## Finding the biaxial strain in its plane that gives WMoS4 (single layer) a wanted band gap

We want to find the biaxial strain in its plane at which WMoS4 (single layer) attains a band gap of 1.74 eV, to within 0.02 eV. This is done with a series of calculations using PBEsol in Quantum ESPRESSO 7.5. It should be kept in mind that the geometries come from a prior relaxation with r2SCAN. A run is possible at each of -1, -0.5, 0, +0.5 and +1 %, and these are the only settings we can use.

We begin at 0 %, where the calculation yields 1.65 eV.

The value so far lies below the target. Since one run cannot show the direction to go, we try +1 % next and obtain 1.42 eV.

The linear estimate based on the two most recent runs is about -0.39 %. Since -0.5 % is the nearest setting available, we calculate there and find 1.75 eV.

Since this is within the tolerance, no further runs are needed, and the search ends after three runs.